# A target formation energy among crystals of space group Imm2

The target is a formation energy of -0.09 eV/atom, with a tolerance of 0.01 eV/atom. There are 8 crystals of space group Imm2 to choose from. Each formation energy comes from an AM05 calculation in VASP.

For reference, the table gives the mean nearest-neighbour distance of all candidates. The numbers are from earlier calculations.

```
candidate,mean nearest-neighbour distance (Å)
Ga2InSb3,2.6801
GaIn2Sb3,2.7171
Al3Sb2P,2.4785
Al2Ga2InP5,2.3853
In3Sb2P,2.6502
MgCd2Se2S,2.5323
Ga3Sb2P,2.4595
Al2Ga2InAs5,2.4804
```

Candidates are chosen with one trend in mind. In earlier results for crystals of space group Imm2, those with a larger mean nearest-neighbour distance mostly show a higher formation energy. Candidate one is Ga2InSb3. Its calculated formation energy is -0.11 eV/atom. The last result is too low. A larger mean nearest-neighbour distance should help, so GaIn2Sb3 (2.7171 Å) is calculated. It gives -0.10 eV/atom. This crystal meets the target. No further candidates were checked.